# Finding the pressure that gives VPt (Pmma) a set Fermi velocity

The Fermi velocity of VPt (Pmma) depends on the pressure. We look for the setting that gives 3.29 ×10⁵ m/s, within 0.01 ×10⁵ m/s. Each run uses PBEsol in GPAW 26.7.0. We restrict the search to the settings we can compute, which are 0, 2.5, 5 and 10 GPa.

The search starts at 0 GPa, with a result of 3.15 ×10⁵ m/s. With the first run placed at the extreme end of the range and its result too low, the search could only move in one direction. 5 GPa was therefore tried next, giving 3.23 ×10⁵ m/s. The last two runs give a linear estimate of about 8.8 GPa. We choose 10 GPa, the closest setting, and find 3.30 ×10⁵ m/s. The result is within the tolerance, so no further run is needed.